For Se (P3_221), the question is which strain along [0001] under uniaxial stress gives a transverse strain of 0.561 % within 0.100 %. Each run is a PBE+D3(BJ) calculation in GPAW. The answer is limited to the computed settings, which are -2, -1, +1 and +2 %.

At +1 %, the starting point, the result is -0.552 %. The value so far is too low. Since a crystal that is stretched in one direction usually shrinks across it, the next run uses -2 %, which gives 1.211 %. A linear estimate through the last two points gives about -0.9 %, so the next run is at -1 %. It yields 0.607 %. The run at -1 % gives 0.607 %, which meets the target of 0.561 %.

The table that follows lists each run described above, in order.

```
strain (%),transverse strain (%)
1,-0.552
-2,1.211
-1,0.607
```